Searching crystals of four elements for one with the wanted band gap

Here is how I searched 11 crystals of four elements for a band gap of 5.145 eV, to within 0.200 eV. Each candidate was calculated separately with r2SCAN in the unnamed code.

For each candidate, the mean nearest-neighbour distance is known from calculations done before:

| candidate | structure | mean nearest-neighbour distance (Å) |
|---|---|---|
| HfTiSbP | P3m1 | 2.59 |
| InAg4Sn2Sb | I4/mmm | 2.85 |
| Ba2TaAsO6 | Fm-3m | 2.20 |
| Mg2Zn3Te3Se2 | R3m | 2.60 |
| ThHfSi2O8 | I-4m2 | 1.74 |
| YScIn2N4 | R-3m | 2.33 |
| Ba2TaInO6 | P4/mmm | 2.18 |
| KLuZr2O6 | Pmm2 | 2.09 |
| Mg2ZrHfO6 | P4/mmm | 2.20 |
| MgTiTlAg | F-43m | 2.92 |
| TiTaAlRh | P4mm | 2.74 |

From what we already know about crystals of four elements, a smaller band gap usually comes with a larger mean nearest-neighbour distance. That guided the next pick.

First up was Mg2ZrHfO6, at 1.441 eV. That was too low. I tried ThHfSi2O8 next, with a mean nearest-neighbour distance of 1.74 Å, which is smaller, and found 5.223 eV. ThHfSi2O8 meets the target with 5.223 eV. It took two runs.